Finding the strain along [100] under uniaxial stress that gives NaSb (P2_1/c) a target volume per atom

Calculations with PET-OMat-S in UPET are used to find at which strain along [100] under uniaxial stress the volume per atom of NaSb (P2_1/c) comes to 30.41 Å³, within 0.02 Å³. Runs are possible only at -3, -1.5, 0, +1.5 and +3 %.

First run: 0 %, giving 30.62 Å³.

So far the value is too high. We know that stretching a crystal usually gives it more volume. The search therefore moves to -3 % and obtains 30.42 Å³.

This is within the tolerance, so the search ends.